I tried to determine the number of layers at which Ga2TeSe (R3m) reaches a band gap of 1.739 eV, allowing a deviation of 0.050 eV. All runs were done with r2SCAN+D3(BJ) in the unnamed plane-wave code. The settings available to me were 1, 2, 3 and 4 layers, and no others.

For a starting point I chose 4 layers. This gave 0.696 eV. The starting setting was already at the limit of the range, and the value was too low, so only one direction was left to search. The run with 2 layers gave 1.384 eV. Since the change was in the right direction but too small, I continued to 1 layer and got 1.744 eV. Since this lies within the tolerance, I took it as the final result and stopped.